At which biaxial strain in the (100) plane does the in-plane stress of Ga3InN4 (Cm) come to 10.12 GPa, within 1.00 GPa? We answer this with PBEsol calculations in VASP. The workflow supports runs at -3, -1.5, +1.5 and +3 % and at no other settings.

To begin with, we calculate at -1.5 % and get -5.66 GPa. So far the result is too low. We know that more stretching needs more tensile stress, and that points the search toward +1.5 %. The run with +1.5 % gave 5.09 GPa. Following a straight line through the last two runs, the target falls at about +2.9 %. So the next run is at +3 %, the nearest available setting, giving 9.63 GPa. This is close enough to the target of 10.12 GPa, and the search ends after three runs.